14 crystals that contain zinc are candidates. Target minimum optical phonon frequency: 25.00 cm⁻¹, within 5.00 cm⁻¹. Each is calculated in turn with PBE in VASP. Each candidate already has a calculated bulk modulus, listed below.

```
candidate    structure  bulk modulus (GPa)
Zn2NiCu           Pmmm               130.2
ZnCdSeS            R3m                55.1
MgZn2HgSe4        Pmm2                49.8
Zn4Te3Se          P3m1                45.9
MgZnGa4O8        F-43m               165.2
ZnSnAsP             Cc                59.4
LuZnAlPd         F-43m                99.7
MgZn3Se4          Pmm2                53.6
Zn5TeSe3S         Imm2                55.7
ZnCuO2           P-4m2               127.0
Mg2ZnHgTe4         R3m                35.7
MgZn2CdO4         Amm2               104.0
MgZnO2           P-4m2               122.3
VZn3        Cu3Au type               116.4
```

Earlier results for crystals that contain zinc show that those with a higher bulk modulus mostly have a higher minimum optical phonon frequency. This guides the choice.

Start with MgZn3Se4. Its minimum optical phonon frequency is 62.21 cm⁻¹. The result is too high, so Mg2ZnHgTe4 follows, its bulk modulus lower at 35.7 GPa. Result 20.97 cm⁻¹. It is within tolerance, so this is the crystal sought.